Matching a target volume per atom within crystals of space group Fm-3m that contain beryllium

Goal: among 12 crystals of space group Fm-3m that contain beryllium, find one whose volume per atom is 15.89 Å³, allowing 0.70 Å³ either way. We run PBE in VASP 6.6.1 for one candidate at a time.

The mean atomic mass is already known for every candidate, as listed below.

| candidate | mean atomic mass (u) |
|---|---|
| BeTe6Br | 106.81 |
| Mg3Be | 20.48 |
| LuBe3 | 50.50 |
| BeCl3 | 28.84 |
| Be6S | 12.30 |
| BeSe3 | 61.48 |
| Be7Hg | 32.96 |
| Ti2BeH6 | 12.31 |
| BePtBr6 | 85.44 |
| BaBe3 | 41.09 |
| NaBe3 | 12.51 |
| Li6NbBe2 | 16.95 |

Among crystals of space group Fm-3m that contain beryllium, a higher mean atomic mass has mostly gone together with a larger volume per atom in earlier results, which helps guide the choice here.

First up is NaBe3, with a volume per atom of 11.95 Å³. That is too low, so we pick a crystal with a higher mean atomic mass next: BeCl3, whose mean atomic mass is 28.84 u. It gives 18.17 Å³. A linear estimate based on the last two results lands at a mean atomic mass of about 22.85 u. The nearest remaining candidate, Mg3Be (20.48 u), gives 18.55 Å³. Mg3Be does not follow the rule of thumb: its result moved away from the target. So the mean atomic mass is not everything, and we continue. To bring the value down, we choose a crystal with a lower mean atomic mass, namely Li6NbBe2 (16.95 u). The result is 15.66 Å³. So this crystal matches within the tolerance, and the search stops here.